## Finding the share of Ga replaced by Al that gives GaCdAsS (R3m) a chosen lattice parameter a

We ask at which share of Ga replaced by Al the lattice parameter a of GaCdAsS (R3m) reaches 4.078 Å within 0.002 Å, and answer this with SevenNet-0 calculations in SevenNet. We compute this quantity only at 0, 25, 50, 75 and 100 %.

The first run, at 50 %, gives 4.089 Å. This lies above the target, and one point cannot show how the value changes, so a second run follows at 100 %. It gives 4.067 Å. The straight line through the two most recent points crosses the target at roughly 75 %. Running at 75 %, as close as the settings allow, gives 4.078 Å. The result meets the tolerance, and no further runs are needed.